This search covers 10 films with (10-10) faces. The target is a surface energy of 0.39 J/m², within 0.07 J/m². PET-OMat-S+D3(BJ) calculations in UPET 0.3.1 are run for one candidate at a time.

Earlier calculations provide one mean nearest-neighbour distance per candidate. The table lists these values.

```
candidate          crystal structure    film  mean nearest-neighbour distance (Å)
GaAs(10-10)                 wurtzite   3.5 Å                                 2.42
ScAlN2(10-10)                   R-3m   4.3 Å                                 1.94
CdSe(10-10)                 wurtzite   7.5 Å                                 2.60
AlAs(10-10)                 wurtzite  10.4 Å                                 2.42
CdHgS2(10-10)                 P6_3mc  10.8 Å                                 2.48
Sr3P2(10-10)                   P-3m1   4.4 Å                                 2.93
AlN(10-10)                  P6_3/mmc  17.2 Å                                 1.89
BaLiBi(10-10)                  P-62m   7.3 Å                                 3.18
InN(10-10)                  wurtzite   6.2 Å                                 2.09
AlGa2In3N6(10-10)               P31m  10.1 Å                                 1.96
```

Within films with (10-10) faces, the mean nearest-neighbour distances and surface energies from earlier results mostly move in opposite directions. A larger mean nearest-neighbour distance thus points to a lower surface energy. This guides which candidate is tried next.

The calculation for InN(10-10) comes first. It yields 1.42 J/m².

The target is lower than this result. A candidate with a larger mean nearest-neighbour distance is therefore chosen. CdSe(10-10), at 2.60 Å, gives 0.40 J/m².

This is the crystal that was looked for. No further candidates need to be checked.